At which thickness of a film with (11-20) faces does the minimum direct gap of Mg3HgSe2S2 (P3m1) come to 2.576 eV, within 0.040 eV? We answer this with PBEsol runs in VASP. The setup allows runs at 4.1, 6.2, 8.3 and 10.4 Å and at no other settings.

The run at 6.2 Å gives 2.092 eV.
Too low so far, and the direction is unclear from a single run. We add a run at 8.3 Å: 2.003 eV.
The last step goes the wrong way. We switch to 4.1 Å, on the other side, and get 2.555 eV.
That is within the tolerance. The search takes three runs in total.